The task is to find, among 13 films with (11-20) faces, a crystal with an ionisation energy of 6.0 eV, within 0.1 eV. We calculate the ionisation energy for one candidate after another, with HSE06@PBE in GPAW 26.7.0. The crystal structures were not relaxed with the same method. That step had already been done with PBEsol.

The table below summarizes the band gap of each candidate, taken from earlier calculations.

| candidate | crystal structure | film | band gap (eV) |
|---|---|---|---|
| CaMgS2(11-20) | R-3m | 7.7 Å | 3.309 |
| In2AsP(11-20) | R3m | 6.3 Å | 0.998 |
| GaAlP2(11-20) | R3m | 5.8 Å | 1.111 |
| AlGaIn2O6(11-20) | R-3 | 5.3 Å | 3.097 |
| Al2SbAs(11-20) | P3m1 | 10.4 Å | 1.571 |
| Zn2AsI(11-20) | P3m1 | 4.2 Å | 3.455 |
| ZnCd2Te2Se(11-20) | P3m1 | 4.4 Å | 2.769 |
| Ca2IN(11-20) | R-3m | 7.5 Å | 2.263 |
| LiAlS2(11-20) | P3m1 | 11.3 Å | 3.505 |
| ZnSe(11-20) | wurtzite | 8.0 Å | 3.188 |
| Ga2In2SbAsP2(11-20) | – | 8 Å, Sb at the surface | 1.862 |
| Ga3AsP2(11-20) | P3m1 | 7.8 Å | 1.769 |
| AlInO3(11-20) | R3c | 7.7 Å | 3.308 |

For films with (11-20) faces, earlier results suggest a simple trend: the band gap and the ionisation energy tend to rise together, so a larger band gap mostly means a higher ionisation energy. We let this trend guide the search.

Our starting candidate is LiAlS2(11-20). Its ionisation energy turns out to be 6.8 eV.

This is too high, so we turn to a crystal with a smaller band gap: ZnCd2Te2Se(11-20), whose band gap is 2.769 eV. It gives 6.0 eV.

Since this falls within the tolerance, this crystal is the answer, found after two runs.